A search over the strain along [0001] under uniaxial stress for a target mean nearest-neighbour distance of MgZnO2 (P-6m2)

Using GPAW at the PBEsol+D3(BJ) level, I search for the strain along [0001] under uniaxial stress that brings the mean nearest-neighbour distance of MgZnO2 (P-6m2) to 1.985 Å, with a tolerance of 0.001 Å. I could only run calculations at -0.8, 0, +0.8 and +1.6 %, so the answer is restricted to these settings.

The initial run at 0 % gives a value of 1.994 Å.

The value lies above the target. With only one point I cannot tell the direction, so I try +1.6 % next and obtain 1.986 Å.

The result agrees with 1.985 Å within the tolerance, which concluded the search. In total I made two runs.